With mBJ in VASP, the band gap of 14 crystals of space group Pm is calculated in turn to find one within 0.100 eV of 0.774 eV. Relaxation of the structures was done separately, with PBEsol. Known values of mean atomic mass for the candidates:

```
candidate      mean atomic mass (u)
Ge3SnS4                          58
Ga2In2SbAs3                      89
KInH2S2                          37
Ga3In3Sb3As2P                    92
TiCdH2O4                         28
ZnCd3Se2S2                       78
ZrTi2Pb3O9                       64
ZrHfTi2Se8                       83
Al5GaSb5As                       74
Zn6WTeN8                         51
Al3Ga5In2N10                     40
HgSnPb2Te3Se                    149
MnCdCu4Si2Se8                    69
LiLu2AgS4                        74
```

Among crystals of space group Pm, a higher mean atomic mass mostly goes with lower values of band gap, according to earlier results. The search uses this.

The first result, for Ga3In3Sb3As2P, is 0.297 eV. Too low. Moving to a lower mean atomic mass, the next candidate is ZnCd3Se2S2 (78 u), which yields 2.155 eV. A straight line through the last two results puts the target at a mean atomic mass of about 88 u. Of the crystals left, Ga2In2SbAs3 comes nearest (89 u), and it gives 0.303 eV. The last two results, joined by a straight line, suggest a mean atomic mass of about 86 u. Among the rest, ZrHfTi2Se8 (83 u) is nearest. It gives 0.712 eV. The search therefore ends here with the crystal sought.